HfS2 (CdI2 type): adjusting the biaxial strain in the (0001) plane to match a given effective electron mass

Let us find the biaxial strain in the (0001) plane at which HfS2 (CdI2 type) reaches an effective electron mass of 0.549 mₑ, to within 0.020 mₑ. We try settings one at a time, calculating each with PySCF at the LDA level. Keep in mind that the geometries come from an earlier relaxation with PBE+D3(BJ). Keep in mind that results can be obtained for -3, -1.5, 0 and +1.5 % only, so those are the settings we can check.

As a starting point we take -3 %, which gives 0.365 mₑ. We began at one end of the range and got a value below the target. The search can only continue in one direction now. Trying -1.5 % gives 0.431 mₑ. A straight line through the last two runs reaches the target at about +1.2 %. The nearest available setting is +1.5 %, and it gives 0.587 mₑ. The target lies between the results at -1.5 % and +1.5 %, so we try 0 %, which lies between them. It gives 0.505 mₑ. Neither 0 % nor +1.5 % gives a result within the tolerance, although the target of 0.549 mₑ lies between them and they are neighbouring settings. The nearer one is +1.5 %, at 0.587 mₑ. If we join the two results with a straight line, the target is reached at about +0.8 %.